Selection of a crystal with a given density from crystals that contain oxygen

This search determines which of 12 crystals that contain oxygen reaches a density of 3.350 g/cm³ within 0.300 g/cm³. The density is obtained with PET-OMAD-S in UPET 0.3.1, for one candidate per run.

Candidates and their known mean atomic mass:

```json
[
  {"candidate": "K3NbO8 (I-42m)", "mean atomic mass (u)": 28.2},
  {"candidate": "MoO3 (P6/mmm)", "mean atomic mass (u)": 36.0},
  {"candidate": "Y2O3 (C2/m)", "mean atomic mass (u)": 45.2},
  {"candidate": "SnSiO4 (P2_1)", "mean atomic mass (u)": 35.1},
  {"candidate": "LiInO2 (R-3m)", "mean atomic mass (u)": 38.4},
  {"candidate": "Hf3TiO8 (P-43m)", "mean atomic mass (u)": 59.3},
  {"candidate": "Mg4ZnO5 (I4/m)", "mean atomic mass (u)": 24.3},
  {"candidate": "HfWO4 (Pc)", "mean atomic mass (u)": 71.1},
  {"candidate": "NbWO5 (Amm2)", "mean atomic mass (u)": 51.0},
  {"candidate": "K2TiWO6 (R3m)", "mean atomic mass (u)": 40.6},
  {"candidate": "Ti3GeO8 (Pm)", "mean atomic mass (u)": 28.7},
  {"candidate": "GaAuO2 (R-3m)", "mean atomic mass (u)": 74.7}
]
```

Among crystals that contain oxygen, a higher mean atomic mass has mostly gone with a higher density in earlier results. The next candidate is chosen on this basis.

The search begins with Y2O3, which gives 5.567 g/cm³. Above target. Selecting a lower mean atomic mass: SnSiO4, mean atomic mass 35.1 u, result 3.335 g/cm³. This crystal is the one sought, and the search ends.